# A search among crystals that contain oxygen for a crystal with a given volume per atom

The task is to find, among 12 crystals that contain oxygen, a crystal with a volume per atom of 12.6 Å³ to within 0.2 Å³. Each candidate is calculated in turn with PET-OMat-S in UPET 0.3.1. The mean atomic mass is already known for every candidate and is listed in the table below.

```
candidate	mean atomic mass (u)
Ca2ScNbO6 (P4/mmm)	31
TbO (rock salt)	87
TiO (Pm-3m)	32
Li3PdRu3O8 (R-3m)	37
Cs6CuAgO2 (P-6m2)	100
HfNbO4 (Pmmn)	56
SrNi2O3 (Cmmm)	42
CaYFe2O5 (P4/mmm)	36
ZrHf2GeO8 (P2)	54
LaYSc2O6 (P4/mmm)	41
Ta2NbBiO10 (Pm)	59
HfGeO4 (I-4m2)	53
```

Previous results for crystals that contain oxygen suggest that their volume per atom mostly rises with the mean atomic mass, being larger where the mean atomic mass is higher. This relation guided which candidates were tried.

The search starts with ZrHf2GeO8, for which the volume per atom is 13.4 Å³. To bring the result down, we choose a crystal with a lower mean atomic mass, HfGeO4 at 53 u, which gives 12.6 Å³. Its value matches the target of 12.6 Å³ within the tolerance, so this crystal is the one the search was looking for.